The aim of this search is to find which of 9 crystals with the zinc-blende structure has an elastic constant C12 of 52.57 GPa, within 3.00 GPa. The elastic constant C12 is calculated with LAK in VASP for one candidate at a time. The following table collects the formation energy of every candidate, taken from earlier calculations.

| candidate | formation energy (eV/atom) |
|---|---|
| GaAs | -0.488 |
| GaP | -0.582 |
| SiSn | 0.188 |
| AlP | -0.762 |
| AlSb | -0.247 |
| InP | -0.472 |
| InN | -0.185 |
| SiGe | 0.044 |
| GaN | -0.688 |

The choice was guided by a trend seen in earlier results for crystals with the zinc-blende structure, namely that a higher formation energy mostly comes with a lower elastic constant C12.

Starting with AlSb, the calculated elastic constant C12 is 36.26 GPa.

Since the result lies below the target, the next candidate should have a lower formation energy. This is InP, with -0.472 eV/atom, and its calculation gives 52.41 GPa.

The result agrees with the target of 52.57 GPa within the tolerance, and the search among the crystals ends here.